**The pressure required for a given volume per atom of NbSnPbC (P3m1)**

The question considered here is at which pressure the volume per atom of NbSnPbC (P3m1) reaches 20.364 Å³, to within 0.030 Å³. It is answered by calculations with PET-MAD-S 1.6 in UPET. Only the settings 0, 1, 2 and 3 GPa are accessible to calculation.

A first calculation at 2 GPa yields 20.598 Å³. At this stage the result is too high. It is known that pressure lowers the volume per atom, and the search therefore moves to 3 GPa, where the value is 20.383 Å³. This value lies within the tolerance, so no further runs are needed.